Adjustment of the density of GaIn2Te3 (C2/m) by variation of the share of In replaced by Al

The question is at which share of In replaced by Al the density of GaIn2Te3 (C2/m) reaches 6.956 g/cm³, within 0.060 g/cm³. It is answered by LDA calculations in CP2K. Only the settings 0, 25, 50, 75 and 100 % can be used for the runs.

At 75 %, a value of 6.086 g/cm³ is found in the first run. The value is too low. Since the direction is not yet known, 100 % is tried next, and 5.785 g/cm³ is obtained.

The linear estimate from the last two runs is about 3 %. At 0 %, the closest setting available, 6.930 g/cm³ is obtained. The result lies close enough to the target, and no further runs are needed. In total, three runs were made.